Calculations with rigid-ion Morse in LAMMPS 22 Jul 2025 serve to locate the pressure at which Mg3ZnO4 (R-3m) reaches a density of 4.606 g/cm³, within 0.010 g/cm³. Runs are possible at 0, 3, 6 and 9 GPa only, so the answer has to be one of these settings.

Starting at 0 GPa, the calculation gives 4.464 g/cm³. So far the result is too low, and because pressure raises the density, the search moves to 3 GPa. There the calculation gives 4.538 g/cm³. Drawing a straight line through the last two results puts the target at about 5.8 GPa. Of the available settings, 6 GPa is nearest, and it gives 4.609 g/cm³. Here the target of 4.606 g/cm³ is met within the tolerance, after three runs in total.